### Finding the strain along [0001] under uniaxial stress at which Ta3FeS6 (P6_322) reaches a target maximum atomic spin moment

We want a maximum atomic spin moment of 0.316 μB for Ta3FeS6 (P6_322), within 0.005 μB. The setting to change is the strain along [0001] under uniaxial stress. All runs are PBEsol calculations in VASP. The choice is limited to -1.5, -1, -0.5 and 0 %. A run at a setting in between is not possible.

The first setting is 0 %. It gives 0.413 μB. The first run already sat at an end of the range and came out too high. So the search can only move in one direction. We try −0.5 % next. It gives 0.381 μB. A linear estimate puts the target at about −1.52 %. We choose the nearest setting, −1.5 %. The run gives 0.317 μB. The value matches 0.316 μB within the tolerance, and no further run is needed.